### Locating the biaxial strain in its plane that gives WMoTe4 (single layer) a chosen mean nearest-neighbour distance

Target: a mean nearest-neighbour distance of 2.725 Å for WMoTe4 (single layer), within 0.001 Å. The setting varied is biaxial strain in its plane, and each run uses PBEsol in GPAW 26.7.0. No settings other than 0, +1, +2 and +4 % are available for calculation.

First run: 2.720 Å at 0 %. Current value: too low. As stretching a crystal usually moves its atoms apart, the search turns to +1 %, which returns 2.725 Å. The result is close enough to the target, and no further runs are needed.